### Screening films with (100) faces for a target work function

To identify which of 12 films with (100) faces has a work function of 5.256 eV, within 0.070 eV, candidates are calculated singly with PBEsol in Quantum ESPRESSO 7.5.

The table lists the mean nearest-neighbour distance of the candidates, as obtained in earlier calculations.

```
candidate       crystal structure    film  mean nearest-neighbour distance (Å)
LaRh2B2C(100)              I4/mmm   7.7 Å                               1.8989
Ca4SbAsO(100)                I4mm   6.8 Å                               2.5421
CoNiCu(100)                  C2/m   6.1 Å                               2.4500
Cu3Si(100)                 I4/mmm   3.6 Å                               2.4171
TiRuO4(100)                  Cmmm   6.5 Å                               1.8704
Sr4Sb2O(100)               I4/mmm   7.4 Å                               2.8239
CdAg3(100)                   Pnnm   5.0 Å                               2.8404
Nb4V2C3N3(100)               C2/m  13.7 Å                               2.0594
PdPtSi2(100)               Pmn2_1   7.1 Å                               2.3756
NaZnSb(100)                P4/nmm   6.6 Å                               2.8025
Mg3Zn2O5(100)                C2/m   4.3 Å                               1.8876
ZnGa4Ni(100)                 C2/m  10.0 Å                               2.4125
```

In earlier results for films with (100) faces, the work function is mostly smaller when the mean nearest-neighbour distance is larger. This relation is used to select the next candidate.

The calculation for CdAg3(100), chosen first, gives a work function of 4.379 eV. With the result too low, the search turns to a smaller mean nearest-neighbour distance. CoNiCu(100), with 2.4500 Å, gives 5.253 eV. The search ends here, since this crystal meets the target within the tolerance.